### Tuning the elastic constant C44 of LiFe3Co3Ge4 (R3m) through the share of Ge replaced by Si

The aim here is to find the share of Ge replaced by Si at which LiFe3Co3Ge4 (R3m) has an elastic constant C44 of 55.55 GPa, to within 0.50 GPa, using PET-OMat-S in UPET. The calculations are limited to a fixed set of settings, namely 25, 50, 75 and 100 %.

At 100 %, the starting point, the result is 65.05 GPa. Next came 50 %, which gave 57.30 GPa. It was chosen because the first run, made at the outermost setting, had produced a value that was too high, leaving only the settings on one side.

Going the right way, but not yet far enough, we take the next run at 25 % and obtain 55.87 GPa. That is within the tolerance, so the search stops here.

Here are all of the runs from this part, in the order in which they were made.

\begin{tabular}{lr}
\hline
share replaced (\%) & C44 (GPa) \\
\hline
100 & 65.05 \\
50 & 57.30 \\
25 & 55.87 \\
\hline
\end{tabular}